The goal is a minimum direct gap of 2.052 eV, within 0.090 eV, among 11 crystals of space group Imma. The candidates are calculated one by one with PBE in GPAW 26.7.0.

The following table lists the mean atomic mass of all candidates, which is already available.

```
candidate,mean atomic mass (u)
MgAlInO4,32.87
CaCeZr2O7,43.15
TaNbO5,50.55
Cd2SnO4,58.22
Mg2SnO4,33.05
SnPbO2,89.48
PtSnSe4,104.95
MgF2,20.77
LiBiI4,120.59
Ge2SiN4,32.77
AlInO3,37.96
```

To pick candidates, we rely on what earlier results for crystals of space group Imma show: those with a higher mean atomic mass mostly have a smaller minimum direct gap. Starting with Cd2SnO4, the minimum direct gap is 0.275 eV. Below target. A candidate with a lower mean atomic mass is taken: MgF2, mean atomic mass = 20.77 u, giving 6.485 eV. A straight line through the last two results puts the target at a mean atomic mass of about 47.50 u. Of the remaining candidates, TaNbO5 comes nearest with 50.55 u, and it gives 2.019 eV. Since the result agrees with the target value, 2.052 eV, within the tolerance, this is the crystal we wanted.